# Finding the biaxial strain in the (001) plane that gives Ta (P4_2/mnm) a chosen volume per atom

For Ta (P4_2/mnm), the volume per atom depends on the biaxial strain in the (001) plane. The search seeks a volume per atom of 18.763 Å³, within 0.020 Å³. The calculations use VASP with PBE. Runs can be made at -1, -0.5, 0, +0.5 and +1 % only.

At 0 %, the first result is 18.673 Å³. The result so far was too low. Since stretching a crystal usually gives it more volume, the next run used +1 %. It gave 18.868 Å³. By a linear estimate, the target lies at about +0.46 %. The run is made at +0.5 %, the nearest possible setting. It yields 18.769 Å³. The value is within the tolerance of the target, so the search stopped.